**A search among crystals of three elements for a chosen minimum optical phonon frequency**

We looked for a crystal with a minimum optical phonon frequency of 19.6 cm⁻¹, within 3.0 cm⁻¹, among 8 crystals of three elements. Each candidate was calculated in turn with MACE-MPA-0 in MACE 0.3.16.

Earlier calculations had already given the bulk modulus for every candidate. These values are collected below.

| candidate | bulk modulus (GPa) |
|---|---|
| CuAu2Pt3 (C2/m) | 194.66 |
| Al4BiSb3 (Pmm2) | 52.15 |
| TaNbSi (Ima2) | 244.31 |
| ZrZnSi (P-62m) | 115.93 |
| In6PN5 (Cm) | 97.39 |
| TaMo3N4 (P-6m2) | 391.59 |
| Tl3Cu5O4 (C2) | 29.47 |
| Mn3FeTe4 (C2/m) | 36.11 |

Earlier results for crystals of three elements had shown that those with a higher bulk modulus mostly had a higher minimum optical phonon frequency, and this guided the choice. The first crystal calculated was CuAu2Pt3. Its minimum optical phonon frequency came out at 57.3 cm⁻¹. As the value was above the target, Tl3Cu5O4 was calculated next, having a lower bulk modulus, 29.47 GPa. It gave 21.5 cm⁻¹. This crystal was therefore the one sought, and the search ended after two runs.